### Crystals that contain molybdenum: selecting by effective hole mass

We search 11 crystals that contain molybdenum for an effective hole mass of 1.066 mₑ, within 0.020 mₑ. The calculations use PBE+D3(BJ) in VASP 6.6.1. One candidate is done at a time. Each candidate has a known minimum direct gap from earlier work. The values are these:

<table>
<tr><th>candidate</th><th>structure</th><th>minimum direct gap (eV)</th></tr>
<tr><td>Mo2TeSe2S</td><td>Cm</td><td>0.9</td></tr>
<tr><td>Mo4Te3S5</td><td>Cm</td><td>0.9</td></tr>
<tr><td>W3MoTe4Se4</td><td>Cm</td><td>0.9</td></tr>
<tr><td>Mo4TeSe6S</td><td>Pm</td><td>1.0</td></tr>
<tr><td>W3MoTe2S6</td><td>Pm</td><td>1.3</td></tr>
<tr><td>Mo3Se5S</td><td>Cm</td><td>1.4</td></tr>
<tr><td>WMoTeSe3</td><td>Pmn2_1</td><td>0.9</td></tr>
<tr><td>Mo2SeS3</td><td>R3m</td><td>1.3</td></tr>
<tr><td>WMoO4</td><td>P-6m2</td><td>1.3</td></tr>
<tr><td>W3MoSe4S4</td><td>Pm</td><td>1.2</td></tr>
<tr><td>MoSe2</td><td>P6_3/mmc</td><td>1.5</td></tr>
</table>

For crystals that contain molybdenum, a larger minimum direct gap mostly goes with a smaller effective hole mass. We use this to pick the next candidate. First candidate: MoSe2, giving 0.902 mₑ. The last result is too low. So a crystal with a smaller minimum direct gap is next: W3MoTe2S6, with 1.3 eV. It gives 0.842 mₑ. With W3MoTe2S6 the result got worse, not better. So the minimum direct gap is not the whole story. The search continues. Since the result is too low, the next candidate has a smaller minimum direct gap. This is Mo4TeSe6S, with 1.0 eV. Its result: 1.068 mₑ. This crystal matches the target 1.066 mₑ. The search stops after three runs.